For 15 crystals of space group Cm, the minimum direct gap is computed one by one with PBEsol using GPAW 26.7.0, until a value of 4.222 eV within 0.200 eV is found.

Earlier calculations have given the volume per atom for every candidate. These values are collected below.

```
candidate,volume per atom (Å³)
Zn3HgSe4,23.87
WMo2TeO12,13.73
Zn3HgS4,20.66
Mg5HgTe2Se3S,28.07
Ge6TeSe5,22.54
Si11Ge,20.31
Y2HfTiO7,15.27
Ti2SnPb3O9,12.83
Si9Ge,20.38
AlGa6SbAs6,23.80
Al4GaAs5,22.98
Cs3Rb5O4,32.52
ScAl3O6,10.36
Zn5HgTe6,28.74
Al6As5P,22.53
```

The choice is guided by earlier results for crystals of space group Cm, in which the minimum direct gap is mostly smaller where the volume per atom is larger.

Starting with Zn5HgTe6, the result is 0.868 eV. Too low a value calls for a smaller volume per atom, and Ti2SnPb3O9, with 12.83 Å³, is calculated next, yielding 2.576 eV. The value falls short of the target. Next, ScAl3O6 is chosen for its smaller volume per atom (10.36 Å³), and 4.391 eV is obtained. The search is ended here, since this crystal is the one sought. It was found after three runs.